**A scan over the strain along [0001] under uniaxial stress to reach a wanted density for TiNi9Mo2 (R3m)**

Using Quantum ESPRESSO 7.5 with PBEsol, we search for the strain along [0001] under uniaxial stress at which TiNi9Mo2 (R3m) has a density of 9.256 g/cm³, to within 0.005 g/cm³. Runs can be done at -1, -0.5, 0, +0.5 and +1 %, but not at any setting in between or beyond.

At 0 %, the first result is 9.305 g/cm³.
Physics helps here: stretching a crystal usually lowers its density. As the current value is too high, we move to +0.5 %. The result is 9.281 g/cm³.
Drawing a straight line through the last two points puts the target near +1.02 %, so we run at +1 %, the closest setting available, and get 9.257 g/cm³.
This result is close enough, so no further runs are needed.